I am searching for the biaxial strain in the (0001) plane that brings the mean nearest-neighbour distance of ZrCo6Ge6 (P6/mmm) to 2.423 Å, within 0.001 Å. Each run is an LDA calculation in SIESTA. My runs have to be done at one of -1.5, 0, +1.5 and +3 %.

I started at 0 % and got 2.419 Å.
Below target. One run is not enough to choose a direction, so next is -1.5 %, giving 2.424 Å.
This one is within tolerance: 2.424 Å at -1.5 %, after two runs.
I estimate by interpolation that exactly 2.423 Å lies at about -1.20 %.